Search over biaxial strain in the (010) plane for a chosen density of AgHgAsS3 (Cc)

For AgHgAsS3 (Cc), the biaxial strain in the (010) plane is varied until the density reaches 5.875 g/cm³ within 0.010 g/cm³. Each run is an r2SCAN calculation in VASP. No values are stored for settings other than -1.6, -0.8, 0, +0.8 and +1.6 %.

The first run, at 0 %, gives 5.849 g/cm³. The value so far is too low. Since stretching a crystal usually lowers its density, the next run uses -1.6 %, which gives 5.965 g/cm³. Between -1.6 % and 0 % the value passes the target. A run at -0.8 %, in that range, gives 5.907 g/cm³. The search ends without a match. Results for the neighbouring settings -0.8 % and 0 % enclose the target of 5.875 g/cm³, yet both fall outside the tolerance. Of the two, 0 % comes closest, at 5.849 g/cm³. Linear interpolation places the target at about -0.36 %.